At which share of Cd replaced by Zn does the mean nearest-neighbour distance of CdTe (zinc blende) reach 2.6503 Å, within 0.0100 Å? Calculations with r2SCAN in the unnamed plane-wave code answer this question. For this search, the permitted settings are 0, 25, 50, 75 and 100 % and no others.

A first run at 75 % results in 2.6801 Å. With the value above the target and only one run so far, a second run at 50 % is needed. It yields 2.7077 Å.

At 100 %, on the opposite side, the result is 2.6473 Å. Since the result falls within the tolerance of the target, the search ends. For exactly 2.6503 Å, interpolation between the runs suggests a setting of about 97.7 %.